**Search for a target electron affinity among films with (110) faces that contain sulfur**

The question is which of 11 films with (110) faces that contain sulfur has an electron affinity of 5.11 eV, within 0.10 eV. The electron affinity is calculated for one candidate at a time with r2SCAN in GPAW.

For each candidate, the band gap has already been calculated. The values are as follows.

```
candidate,crystal structure,film,band gap (eV)
LaSO(110),Cmce,10.7 Å,2.2
Ga2SeS(110),Pmn2_1,10.4 Å,1.8
TiSnS4(110),Imma,5.0 Å,1.2
SnS2(110),I-42d,7.8 Å,2.0
Mg2SeS(110),P4/mmm,13.3 Å,3.0
Sr2SeS(110),P4/mmm,12.4 Å,2.9
CdS(110),zinc blende,8.2 Å,2.1
GaInS3(110),C2/m,11.0 Å,0.5
AgGaS2(110),I-42d,10.0 Å,2.1
PbS(110),rock salt,12.5 Å,1.4
InAgS2(110),I-42d,8.4 Å,1.6
```

Earlier results show a trend for films with (110) faces that contain sulfur: those with a larger band gap mostly have a smaller electron affinity. Candidates are chosen with this in mind.

For Ga2SeS(110), the first candidate, the result is 4.10 eV.

To bring the result up, a candidate with a smaller band gap is needed. The next calculation is for TiSnS4(110), with a band gap of 1.2 eV, and gives 5.09 eV.

This satisfies the tolerance, so the crystal is the one sought. The search required two runs in total.